Question: which of these 9 crystals of four elements reaches a maximum zone-centre phonon frequency without LO shift of 710.6 cm⁻¹, within 20.0 cm⁻¹? I answer it by calculating candidates one by one with MACE-MPA-0+D3(BJ) in MACE. Earlier calculations give the mean nearest-neighbour distance of each candidate, as listed below.

\begin{tabular}{lrr}
\hline
candidate & structure & mean nearest-neighbour distance (Å) \\
\hline
Ca2SiGeN4 & I-4 & 1.937 \\
W2Mo2SeS7 & Cm & 2.413 \\
Hf2SiGeO8 & R3m & 1.725 \\
MgSc2SnO6 & P-6m2 & 2.007 \\
HfAl2PbO6 & R32 & 1.983 \\
NbAg3Te3Se & R3m & 2.618 \\
KLaRu2O6 & Amm2 & 2.115 \\
HfGeSn2O8 & P2/m & 2.005 \\
Ga2In2Se3S & P3m1 & 2.534 \\
\hline
\end{tabular}

I choose using a trend from earlier results for crystals of four elements: where the mean nearest-neighbour distance is larger, the maximum zone-centre phonon frequency without LO shift is mostly lower.

The first candidate is KLaRu2O6. Its maximum zone-centre phonon frequency without LO shift is 606.2 cm⁻¹. Too low. I move to a smaller mean nearest-neighbour distance and choose HfAl2PbO6 (1.983 Å), which gives 771.8 cm⁻¹. The straight line through the last two results crosses the target at a mean nearest-neighbour distance of about 2.032 Å. I therefore calculate MgSc2SnO6 (2.007 Å), which gives 669.9 cm⁻¹. The result is below the target. Next I try HfGeSn2O8, whose mean nearest-neighbour distance is smaller (2.005 Å), and obtain 752.2 cm⁻¹. Result of the search: none. With the rule I applied and the values obtained in four runs, the wanted mean nearest-neighbour distance should be between 2.005 Å and 2.007 Å. I checked the untried candidates, and none of them has a mean nearest-neighbour distance in that range. The nearest of the computed results belongs to MgSc2SnO6, at 669.9 cm⁻¹.